## Locating a target density within a set of crystals that contain oxygen

Among 15 crystals that contain oxygen, we searched for one with a density of 2.05 g/cm³, within 0.20 g/cm³, calculating one candidate at a time with MACE at the MACE-MPA-0 level.

Each candidate's mean atomic mass, known in advance, is listed below.

```
candidate   structure  mean atomic mass (u)
La3LuO6           R-3                  68.8
ZrHf2TaO8        C222                  63.1
NdAl2BO6          R32                  30.5
TiMnPb2O6      P4/mmm                  61.3
ScPb2AsO6      P4/mmm                  63.0
Nb2O5            Cmmm                  38.0
Sr2AlBiO6       Fm-3m                  50.7
GdGa2InO6          Cm                  50.8
SrZrNbPbO6        I-4                  57.5
AlSi2O6          C222                  19.9
Sr2NiMoO6        I4/m                  42.6
Pb2O3          P2_1/c                  92.5
AlGaBi2O6          R3                  61.1
CaZrHfPbO6        R3m                  61.3
Rb4GeO4           P-1                  53.2
```

Earlier results for crystals that contain oxygen show that those with a higher mean atomic mass mostly have a higher density. This guides the choice among the candidates.

A first calculation for CaZrHfPbO6 gives 6.91 g/cm³. As the result is too high, AlSi2O6 was taken next because of its lower mean atomic mass, 19.9 u, and it gives 2.17 g/cm³. As this value agrees with 2.05 g/cm³ within the tolerance, this is the crystal sought, and the search ends here.